Which of 8 crystals of 5 elements has an effective electron mass of 0.220 mₑ, to within 0.020 mₑ? We calculate the effective electron mass with vdW-DF-C09 in SIESTA, one candidate at a time. We did not relax the structures with the same method: that step had already been done with PBE.

For each candidate, the table lists the band gap from earlier calculations.

| candidate | structure | band gap (eV) |
|---|---|---|
| Sr4ZrHfTi2O12 | I4/mmm | 2.318 |
| Ba4Zr2SnPbO12 | I4/mmm | 0.673 |
| NaLaTi4Pb2O12 | P-42m | 1.762 |
| NaSc3HgSbAs3 | R3m | 0.332 |
| Al5GaSb2As3P | Pm | 0.590 |
| Al5GaSb3As2P | Pm | 0.528 |
| Al5GaSb4AsP | Pm | 0.467 |
| NaSc3HgSb3As | R3m | 0.345 |

A useful guide comes from earlier results for crystals of 5 elements. Those with a larger band gap mostly have a larger effective electron mass, so we pick candidates with this in mind.

1. The search opens with NaLaTi4Pb2O12. Its effective electron mass is 0.670 mₑ.
2. Too high, then, and so the next candidate should have a smaller band gap. We take NaSc3HgSb3As (0.345 eV) and find 0.140 mₑ.
3. The last two results, joined by a straight line, reach the target at a band gap of roughly 0.559 eV. Al5GaSb2As3P, with 0.590 eV, is the nearest candidate left, and its result is 0.109 mₑ.
4. Contrary to the rule of thumb, Al5GaSb2As3P took us further from the target. The band gap is evidently not the only factor, so we carry on. Since we are below the target, we choose a crystal with a larger band gap. Ba4Zr2SnPbO12, at 0.673 eV, gives 0.231 mₑ.

That is close enough to the target of 0.220 mₑ, so this crystal is our answer.